# Target mean nearest-neighbour distance within a set of crystals that contain vanadium

The aim is to find which of 8 crystals that contain vanadium has a mean nearest-neighbour distance of 2.0368 Å, to within 0.0090 Å. The mean nearest-neighbour distance is calculated for one candidate at a time with r2SCAN in VASP. For each candidate, the mean atomic mass is available in advance, as follows.

| candidate | structure | mean atomic mass (u) |
|---|---|---|
| V2Mn2O7 | C2/m | 29 |
| Sr2VAlO6 | Fm-3m | 35 |
| VWCO | R3m | 66 |
| VFeO3 | R3c | 31 |
| TiVNiGe | Pmn2_1 | 58 |
| ZrTiVN3 | P3m1 | 39 |
| Ba2VSbN4 | P4mm | 63 |
| TaVMoC2 | R3m | 70 |

The choice is guided by earlier results for crystals that contain vanadium, in which a higher mean atomic mass usually accompanies a larger mean nearest-neighbour distance.

ZrTiVN3 is taken first, and its mean nearest-neighbour distance is 2.1357 Å.

The result lies above the target. The next choice, VFeO3, has a lower mean atomic mass of 31 u and gives 1.9464 Å.

A straight line through the two most recent results gives an estimated mean atomic mass of 35 u for the target. Sr2VAlO6, whose mean atomic mass of 35 u is the nearest available, gives 2.0485 Å.

On the basis of the search rule and the values obtained, the required mean atomic mass lies between 31 u and 35 u. None of the candidates not yet calculated has a mean atomic mass in this interval, and the search therefore stops here. The nearest value obtained was 2.0485 Å, for Sr2VAlO6.